Out of 15 crystals that contain lanthanum, we want the one with a c-axis product of resistivity and mean free path of 61.7 ×10⁻¹⁶ Ω m², within 2.0 ×10⁻¹⁶ Ω m². Candidates are calculated in turn with PBEsol, using VASP 6.6.1. Earlier calculations give the volume per atom of each candidate. The table below lists them.

| candidate | volume per atom (Å³) |
|---|---|
| La3Sb2S (P-3m1) | 30.36 |
| LaIrGe3 (I4mm) | 19.56 |
| LaAu2Ge2 (I4/mmm) | 20.35 |
| LaZn5 (P6/mmm) | 17.42 |
| LaPd2Ge2 (I4/mmm) | 18.95 |
| LaNi2Si2 (I4/mmm) | 15.87 |
| LaNi2B2C (I4/mmm) | 11.38 |
| LaFeGe3 (I4mm) | 18.28 |
| LaZnSi (P6_3/mmc) | 21.74 |
| LaCo2Si2 (I4/mmm) | 15.57 |
| La2CCl (R-3m) | 22.66 |
| La2Y2O (P4/mmm) | 24.62 |
| LaRuC (P4/nmm) | 18.80 |
| LaAl2Ge2 (P-3m1) | 22.00 |
| LaNi2Ge2 (I4/mmm) | 16.88 |

Among crystals that contain lanthanum, a larger volume per atom has mostly gone with a larger c-axis product of resistivity and mean free path in earlier results. That guides which candidate we try.

Starting with LaNi2B2C, we get 18.8 ×10⁻¹⁶ Ω m². The result falls short, so we pick LaAl2Ge2, whose volume per atom is larger at 22.00 Å³. We get 58.6 ×10⁻¹⁶ Ω m². Drawing a line through the last two points, the target sits near a volume per atom of 22.83 Å³. La2CCl comes closest with 22.66 Å³ and gives 62.6 ×10⁻¹⁶ Ω m². So this crystal is the one we were looking for.